The question was at which pressure the lattice parameter a of Rb2Se (antifluorite) comes to 7.579 Å, within 0.020 Å. We answered it with SCAN calculations in VASP. Only the settings 0, 1, 2 and 4 GPa can be computed.

At 0 GPa, the first calculation gave 8.029 Å.

So far the result is too high. It is known that pressure usually shortens the lattice parameters. The search therefore moves to 2 GPa. There the value is 7.760 Å.

Drawing a straight line through the last two results gives about 3.3 GPa for the target. The closest setting available, 4 GPa, gave 7.581 Å.

This lies within the tolerance of the target value. No further runs are needed.